# Searching crystals that contain beryllium for a given band gap

Using HSE06@PBE calculations in GPAW 26.7.0, one crystal at a time, we look among 10 crystals that contain beryllium for a band gap of 3.22 eV, within 0.20 eV. We start from structures that had already been relaxed with PBE.

Before any calculation, the mean atomic mass of all candidates is known. It is listed below.

```
candidate	structure	mean atomic mass (u)
MgBeO2	Cm	16.3
CaBe2CS	P3m1	20.4
Zn3BeTe4	Cc	89.4
ZnBeO2	Cm	26.6
NaBe2BO3F2	R32	15.3
Ca2Be4AsP3	Cm	28.4
MgBe2Pb2S5	C2/m	61.7
Be3HgS4	P3m1	44.5
Zn2Be2SeS3	P3m1	40.5
MgBe3O4	P3m1	14.4
```

Earlier results for crystals that contain beryllium show that mean atomic mass and band gap mostly move in opposite directions, so that a higher mean atomic mass tends to go with a smaller value of band gap. We use this to guide the choice among the candidates.

We start with Zn3BeTe4, for which the calculation gives 2.44 eV. Since the result is too low, we choose MgBe2Pb2S5, whose mean atomic mass of 61.7 u is lower. The calculation gives 0.93 eV. This time the rule of thumb fails: MgBe2Pb2S5 lies further from the target than before, so the mean atomic mass cannot be all that counts. The search continues. We are below the target and therefore move to a lower mean atomic mass. For Zn2Be2SeS3, at 40.5 u, we find 3.13 eV. The result meets the condition, so this is the crystal sought, found after three runs.